Which biaxial strain in the (100) plane gives BPO4 (I-4) the band gap I want

Goal: a band gap of 9.46 eV for BPO4 (I-4), within 0.02 eV, by adjusting the biaxial strain in the (100) plane. Calculations: HSE06@PBE, GPAW. All structures come from an earlier relaxation with PBEsol. Runs are possible at -1.5, 0, +1.5 and +3 % and at no other settings.

The first run, at 0 %, gives 9.40 eV. The result is too low. I made a second run at +3 % to find the direction, and it gives 9.02 eV.

Moving that way made it worse, so I went to the other side, to -1.5 %, and got 9.50 eV. The search ends without a match. The target of 9.46 eV lies between the results for -1.5 % and 0 %, which are neighbouring settings, but neither is within the tolerance. The closest is -1.5 %, with 9.50 eV. A straight line between the two results reaches the target at about -0.9 %.